For GaIn3S6 (R3), find the biaxial strain in the (0001) plane that gives a strain normal to the plane of 2.6 %, within 0.3 %. Method MACE-MPA-0, program MACE. Choice of setting is restricted to -3, -1.5, +1.5 and +3 %.

At -1.5 % the result is 1.3 %. So far the value is too low. It is known that a crystal that is stretched in a plane usually gets thinner across it, so the next run uses -3 % and gives 2.6 %. This lies within tolerance. No further runs are needed.